Using LDA (VWN) in FLEUR, we calculate the band gap of 16 crystals that contain aluminium one at a time until one reaches 1.551 eV, within 0.100 eV. All calculations start from crystal structures that were first relaxed with LDA.

The table below lists the mean atomic mass of each candidate, which is already known.

```
candidate          structure  mean atomic mass (u)
AlBN2                  P-4m2                  16.5
Al3In2As5                R3m                  68.5
Sc2AlAg              Heusler                  56.2
Sc3AlIn2N6              C2/m                  39.6
Sc2AlCu              Heusler                  45.1
Al2Ni4BiSb                Pm                  77.4
Sc3AlN4                Pm-3m                  27.2
Al3AsP2                 P3m1                  36.3
YAl3              Cu3Au type                  42.5
AlGa3P4                P-43m                  45.0
Al2CdTe4                 I-4                  96.7
AlN              zinc blende                  20.5
LaAlO3      cubic perovskite                  42.8
AlGa2N3                 P3m1                  34.7
AlN                 wurtzite                  20.5
Sc4Al2CuAg            P4/mmm                  50.7
```

The choice of candidates is guided by earlier results for crystals that contain aluminium, in which a higher mean atomic mass usually came with a smaller band gap.

We begin with AlGa2N3, for which the calculation gives 2.520 eV.

As the value is too high, the next candidate should have a higher mean atomic mass. For Sc4Al2CuAg, with 50.7 u, the calculation gives 0.000 eV.

Fitting a straight line to the last two results places the target at a mean atomic mass of about 40.9 u. Among those left, Sc3AlIn2N6 with 39.6 u comes closest, and the calculation returns 1.533 eV.

This crystal is therefore the one being looked for, and the search stops.